For Cd2SeS (R3m), we searched for the biaxial strain in the (0001) plane yielding a mean nearest-neighbour distance of 2.5378 Å within 0.0010 Å, with each run calculated at the PBEsol level in GPAW 26.7.0. Runs can be carried out only at -3, -2, -1 and 0 %, with no intermediate settings.

Starting at 0 %, we obtain 2.5463 Å. With the current value too high, the choice of the next setting follows from the fact that stretching a crystal usually moves its atoms apart. Accordingly, −1 % is calculated next and yields 2.5383 Å. The result lies close enough to 2.5378 Å to fall within the tolerance, and no further runs are needed.